This run series determines the share of Al replaced by Ta at which the volume per atom of AlB2 (P6/mmm) reaches 9.008 Å³, within 0.030 Å³. Each run is a PBEsol calculation in Quantum ESPRESSO 7.5. Only the settings 0, 33.3, 66.7 and 100 % are available for runs.

The first run is at 33.3 %. It gives 8.700 Å³.
The value is too low. One run is not enough to know which way to go. A second run at 100 % provides this. It gives 9.027 Å³.
This value lies within the tolerance. The search is complete after two runs.
An interpolation between the runs puts the exact value of 9.008 Å³ at about 96.1 %.